**Finding the share of N replaced by C that gives Hf3Nb5N8 (Amm2) a chosen volume per atom**

Aim: find the share of N replaced by C at which Hf3Nb5N8 (Amm2) has a volume per atom of 11.55 Å³, within 0.02 Å³. Method: PBE, run in SIESTA. No setting other than 0, 25, 62.5, 87.5 and 100 % can be run.

The search begins at 0 %, which gives 11.28 Å³. The first run used the setting at one end of the range, and its value was too low. Only settings on one side remain, so 62.5 % is next. It gives 11.56 Å³. The run at 62.5 % gives 11.56 Å³, which meets the target of 11.55 Å³. An interpolation between the runs gives about 60.3 % for exactly 11.55 Å³.